## Which biaxial strain in the (001) plane gives RuSi (P2_13) the wanted volume per atom

The task is to find the biaxial strain in the (001) plane that brings the volume per atom of RuSi (P2_13) to 12.97 Å³ within 0.01 Å³. I use MACE-MPA-0 in MACE for each run. Only the following settings can be computed: -2.25, -1.5, -0.75 and 0 %.

I start at 0 %, which gives 13.16 Å³. So far the value is too high. From physics, stretching a crystal usually gives it more volume. I therefore continue with -0.75 %, and the result is 13.06 Å³.

A linear estimate from the last two runs puts the target at about -1.43 %. I use the nearest setting, -1.5 %, and obtain 12.97 Å³. I am now within the tolerance of the target and stop after three runs.